### Finding the right biaxial strain in the (10-10) plane for the band gap of CdTe (wurtzite)

For CdTe (wurtzite), we want a band gap of 0.983 eV (within 0.010 eV) and ask which biaxial strain in the (10-10) plane gives it. Calculations with SCAN in GPAW 26.7.0 were used to find out. The structures we used were relaxed beforehand with a different method, PBEsol. The runs were limited to 0, +1, +2 and +3 %, so no other settings were available to us.

At 0 %, the result is 1.079 eV. The value from the first run, at the extreme setting, was too high. With only one direction left to go, we moved on to +2 %. This run gave 0.895 eV. Following a straight line through the two latest points, the target should be at roughly +1.0 %. At +1 %, the closest setting available, we get 0.988 eV. We stopped here, since this result is within the tolerance. In total the search took three runs.

Below is a table of all the runs mentioned above, kept in the order in which they were run.

```
strain (%)  band gap (eV)
0                   1.079
2                   0.895
1                   0.988
```